## Tuning the band gap of TaVMoO8 (Cm) by biaxial strain in the (100) plane

We want the biaxial strain in the (100) plane that brings the band gap of TaVMoO8 (Cm) to 1.147 eV, give or take 0.009 eV. Calculations with rSCAN, run in VASP 6.6.1, are used to find it. These runs used structures relaxed previously with r2SCAN. The set-up allows -4.5, -3, -1.5 and 0 % only, so any answer has to come from one of these.

At 0 % the calculation returns 1.313 eV. As the opening run used the end-most setting and the result was too high, the search can only go one way from here. -3 % gave 1.268 eV.

That step helped but fell short, and the next run goes on to -4.5 %. Result: 1.142 eV. That is within the tolerance of the target, so the search stops here after three runs. Exactly 1.147 eV would fall at about -4.44 %, interpolating between the runs.